Using PET-MAD-S 1.6+D3(BJ) in UPET 0.3.1, we calculate the mean nearest-neighbour distance of 15 crystals that contain sulfur one by one until a value of 2.85 Å, within 0.02 Å, is found.

The mean atomic mass of each candidate is already known and is listed below.

| candidate | mean atomic mass (u) |
|---|---|
| GaInSeS (R3m) | 73.89 |
| ZrHf3Si4S4 (I4mm) | 72.27 |
| GeSnSe2S2 (P3m1) | 68.90 |
| GaAgTeS (R3m) | 84.31 |
| HgPbS2 (P3m1) | 117.98 |
| Rb4B4Se5S7 (P1) | 50.22 |
| W3MoS8 (Cm) | 75.33 |
| Zn5TeSeS3 (Imm2) | 62.97 |
| BeCdSeS (R3m) | 58.11 |
| TiSn3Se2S6 (Cm) | 62.86 |
| Sb6Te4Se4S (Cm) | 105.93 |
| Bi4Te3S3 (C2/m) | 131.49 |
| Ba2ZnS3 (Pnma) | 72.70 |
| W3MoS8 (Pmm2) | 75.33 |
| Mo4Te2Se3S3 (Pm) | 81.01 |

For crystals that contain sulfur, earlier results indicate that the mean nearest-neighbour distance is mostly larger where the mean atomic mass is higher. This trend guides the search. For Rb4B4Se5S7, the first candidate, the mean nearest-neighbour distance comes out as 2.25 Å. Since the result falls short of the target, the next candidate has a higher mean atomic mass. This is HgPbS2 (117.98 u), which gives 2.62 Å. This is below the target, so a crystal with a higher mean atomic mass is next: Bi4Te3S3, with 131.49 u. It gives 2.86 Å. With a result matching 2.85 Å, this crystal is the one sought, identified after three runs.